## Biaxial strain in the (001) plane needed for a target volume per atom of Cs2NaFeF6 (Fm-3m)

Which biaxial strain in the (001) plane brings the volume per atom of Cs2NaFeF6 (Fm-3m) to 15.82 Å³, within 0.03 Å³? Calculations with PBEsol, done in GPAW, settle this. Runs are possible only at -4.5, -3, -1.5 and 0 %.

Run 1 is at -1.5 %. It gives 16.21 Å³. Result so far: too high. From physics, stretching a crystal usually gives it more volume. The search therefore continues with -4.5 %, which gives 15.83 Å³. This lies within the tolerance. The search is complete after two runs.